Screening crystals that contain manganese for a given formation energy

The question here is which of 11 crystals that contain manganese has a formation energy of -2.2350 eV/atom, within 0.0100 eV/atom. The formation energy was calculated with PBEsol in GPAW, for one candidate at a time.

The table below lists the mean atomic mass of each candidate, which is already known.

| candidate | structure | mean atomic mass (u) |
|---|---|---|
| Mn2CoNi4Pt | Pmm2 | 74.8 |
| NbMnO4 | Cmmm | 35.3 |
| MnFe3CoNiPt2 | Pmm2 | 91.3 |
| MgMnSb2 | P4/nmm | 80.7 |
| MnFe2Ni2Pd | Cm | 65.1 |
| Mn2Cu2GeSb | Pmm2 | 71.9 |
| ZrMn2 | cubic Laves | 67.0 |
| Mn6In2CN | P4/mmm | 58.5 |
| NbMnB | Fmmm | 52.9 |
| MnSb | zinc blende | 88.3 |
| Mn3Ge | Pm-3n | 59.4 |

In earlier results for crystals that contain manganese, the mean atomic mass and the formation energy mostly rise together, so that a higher mean atomic mass goes with a higher formation energy. We use this to pick candidates. We started with MnFe2Ni2Pd, which gives 0.0134 eV/atom. The value lies above the target. A crystal with a lower mean atomic mass is therefore next: NbMnO4, whose mean atomic mass is 35.3 u. It gives -2.2384 eV/atom. That matches the target of -2.2350 eV/atom, so this is the crystal sought, found after two runs.